The aim was to find the biaxial strain in the (0001) plane at which the density of LaCeCl6 (P-6) came to 3.893 g/cm³, within 0.007 g/cm³. The runs used PBEsol in GPAW. Only a fixed set of settings was available for the simulations: 0, +1, +2 and +3 %.

The first run, at 0 %, gave 4.030 g/cm³. With the current value too high, the search drew on a basic fact: stretching a crystal usually lowers its density. Following it, the next run was made at +2 % and gave 3.939 g/cm³. According to a linear estimate from the last two points, the target lay at about +3.0 %. The run at +3 %, the nearest setting, gave 3.893 g/cm³. That settled it. The result lay within the tolerance, and three runs had been enough.